One at a time, 12 crystals that contain germanium are examined with r2SCAN in VASP 6.6.1 to find a crystal whose effective hole mass comes to 1.88 mₑ, within 0.08 mₑ.

Previous calculations have established the minimum direct gap of all the candidates, which are summarised in the table below.

```json
[
  {"candidate": "Zn2SiGeSb4 (Pc)", "minimum direct gap (eV)": 0.428},
  {"candidate": "ZrGeO4 (Pmn2_1)", "minimum direct gap (eV)": 2.602},
  {"candidate": "MgGeO3 (R-3)", "minimum direct gap (eV)": 4.870},
  {"candidate": "Si3GeC2 (Cmc2_1)", "minimum direct gap (eV)": 1.769},
  {"candidate": "Si2GeSnO8 (Imm2)", "minimum direct gap (eV)": 3.482},
  {"candidate": "Si3Ge5Sn2 (Imm2)", "minimum direct gap (eV)": 0.590},
  {"candidate": "Ge2Sb2Te3S2 (Cm)", "minimum direct gap (eV)": 0.426},
  {"candidate": "Mg3ZnSi2Ge2N8 (P1)", "minimum direct gap (eV)": 3.889},
  {"candidate": "Si3Ge2O10 (Imm2)", "minimum direct gap (eV)": 5.420},
  {"candidate": "ZnGe2O5 (P-1)", "minimum direct gap (eV)": 2.913},
  {"candidate": "Si9Ge5 (C2)", "minimum direct gap (eV)": 1.131},
  {"candidate": "Ge2PbTe2Se (Cm)", "minimum direct gap (eV)": 0.798}
]
```

The choice of candidates is guided by a trend seen in earlier results for crystals that contain germanium, in which a larger minimum direct gap is mostly accompanied by a larger effective hole mass. For Zn2SiGeSb4, the first crystal examined, the result is 0.10 mₑ. Too low, then. Moving to a larger minimum direct gap leads to Mg3ZnSi2Ge2N8 (3.889 eV), for which the calculation returns 1.53 mₑ. The target should lie near a minimum direct gap of 4.736 eV, by a straight line through the last two results. MgGeO3 has 4.870 eV, the nearest value left. The calculation gives 1.93 mₑ. With this value close to 1.88 mₑ, the search has found its crystal after three runs.